For TiNbN2 (P4/mmm), the aim was to find the biaxial strain in the (001) plane at which the volume per atom came to 10.32 Å³, to within 0.02 Å³. This was done by calculations with PBE, using GPAW. Calculations could be performed at -1.5, -0.75, 0, +0.75 and +1.5 %, and at these settings alone.

At 0 %, the first calculation yielded 10.21 Å³. Because stretching a crystal usually gives it more volume, and the value up to this point was too low, +1.5 % was taken as the next setting. It yielded 10.46 Å³.

A straight line through the two most recent runs met the target at roughly +0.66 %. Since +0.75 % was the nearest available setting, it was taken next. It gave 10.33 Å³. This was within the tolerance: +0.75 % gave 10.33 Å³, and the target of 10.32 Å³ was reached after three runs.

The entries in the table below follow the sequence in which the calculations were performed.

```
strain (%)  volume per atom (Å³)
0                          10.21
1.5                        10.46
0.75                       10.33
```